Finding the thickness of a film with (10-10) faces that gives InSb (wurtzite) a target ionisation energy

The question addressed here is what thickness of a film with (10-10) faces gives InSb (wurtzite) an ionisation energy of 4.96 eV, to within 0.02 eV. Each step is a calculation with HSE06, carried out in VASP 6.6.1. Geometry relaxation was done separately with r2SCAN, and the resulting structures were used as they stood. The available settings are limited to 4, 8, 11.9 and 15.9 Å.

At 11.9 Å, the starting point, the result is 4.89 eV.
As the result falls short of the target and one run cannot indicate the way to go, a further calculation is done at 15.9 Å, with a result of 4.86 eV.
As the step went in the wrong direction, 8 Å is tried instead, with a result of 4.96 eV.
This meets the target within the tolerance, and the search finished after three runs.

Below is a complete list of the runs described in this section, in chronological order.

```
thickness (Å)  ionisation energy (eV)
11.9                             4.89
15.9                             4.86
8                                4.96
```